### A search over pressure for a chosen volume per atom of Co3Cu5 (P-6m2)

To find the pressure at which Co3Cu5 (P-6m2) had a volume per atom of 12.4 Å³, within 0.1 Å³, a series of SevenNet-0 calculations was run in SevenNet. Runs could be performed only at 0, 4, 8 and 12 GPa.

The first run, at 0 GPa, gave 12.7 Å³. At this stage the result was too high. It is known that pressure lowers the volume per atom, so the search moved to 4 GPa. There the value was 12.3 Å³. This met the target within the tolerance, which concluded the search. Between the runs, an interpolation gave about 3.00 GPa as the setting for exactly 12.4 Å³.